We have 12 crystals that contain scandium and want the one with a maximum zone-centre phonon frequency without LO shift of 614.2 cm⁻¹, allowing 20.0 cm⁻¹. The maximum zone-centre phonon frequency without LO shift is calculated with r2SCAN in the unnamed plane-wave code for one candidate at a time. Each candidate comes with a known mean atomic mass, shown in this table.

<table>
<tr><th>candidate</th><th>structure</th><th>mean atomic mass (u)</th></tr>
<tr><td>ScInN2</td><td>P4/mmm</td><td>46.9</td></tr>
<tr><td>Sc2GaCo</td><td>P4/mmm</td><td>54.6</td></tr>
<tr><td>ScIrSb</td><td>P-62m</td><td>119.6</td></tr>
<tr><td>YScGaN3</td><td>P3m1</td><td>40.9</td></tr>
<tr><td>ScAl</td><td>CsCl type</td><td>36.0</td></tr>
<tr><td>Sc2Ge</td><td>P6_3/mmc</td><td>54.2</td></tr>
<tr><td>Sc2TaNbO8</td><td>P2</td><td>41.0</td></tr>
<tr><td>ScInO3</td><td>R32</td><td>41.6</td></tr>
<tr><td>ScCuTe2</td><td>I-42d</td><td>90.9</td></tr>
<tr><td>ScGa3O6</td><td>R3</td><td>35.0</td></tr>
<tr><td>LaScAl2O6</td><td>P-3m1</td><td>33.4</td></tr>
<tr><td>LuSc2AlO6</td><td>R3</td><td>38.8</td></tr>
</table>

We pick candidates with one trend in mind. In earlier results for crystals that contain scandium, a higher mean atomic mass mostly came with a lower maximum zone-centre phonon frequency without LO shift. First we calculate ScIrSb and obtain 258.5 cm⁻¹. Since we are below the target, we move to a lower mean atomic mass and try ScCuTe2, with a mean atomic mass of 90.9 u. This gives 239.7 cm⁻¹. The result for ScCuTe2 moved away from the target, against the rule of thumb. So the mean atomic mass is not all that counts. We continue the search. Since we are below the target, we move to a lower mean atomic mass and try ScInN2, with a mean atomic mass of 46.9 u. This gives 527.6 cm⁻¹. A linear estimate gives a mean atomic mass of about 33.7 u for the target. The nearest remaining candidate is LaScAl2O6 (33.4 u), which gives 864.8 cm⁻¹. A straight line through the last two results puts the target at a mean atomic mass of about 43.4 u. Of the remaining candidates, ScInO3 (41.6 u) comes nearest, and it gives 627.2 cm⁻¹. This is within the tolerance, so this crystal is the one we were looking for.